# Finding the strain along [001] under uniaxial stress at which Si3N4 (I-43d) reaches a target transverse strain

For Si3N4 (I-43d), the strain along [001] under uniaxial stress is varied until the transverse strain comes to 0.5 %, within 0.1 %. The calculations use PBE in VASP. The choice of setting is restricted to -3, -1.5, +1.5 and +3 %.

The search begins at +3 %, which gives −1.0 %. The search moves to +1.5 %, because the value is too low and a crystal that is stretched in one direction usually shrinks across it. At +1.5 % the result is −0.5 %.

A straight line through the last two runs reaches the target at about −1.5 %. The nearest available setting is −1.5 %, which gives 0.5 %. That meets the target of 0.5 %. Search complete.